At which biaxial strain in the (0001) plane does CdTe (wurtzite) have a mean nearest-neighbour distance of 2.838 Å? A deviation of up to 0.002 Å is accepted. The search uses PBE calculations run in VASP 6.6.1. Only the settings -3, -2, -1 and 0 % are available for runs.

The first setting is 0 %. It yields 2.866 Å. The current value is too high. It is known that stretching a crystal usually moves its atoms apart. The next setting is chosen on that basis. The run uses −1 %. It gives 2.852 Å.

Drawing a straight line through the last two runs puts the target at about −2.0 %. The run is made at −2 %, as close as possible. It gives 2.839 Å. This matches the target of 2.838 Å closely enough. The search ends.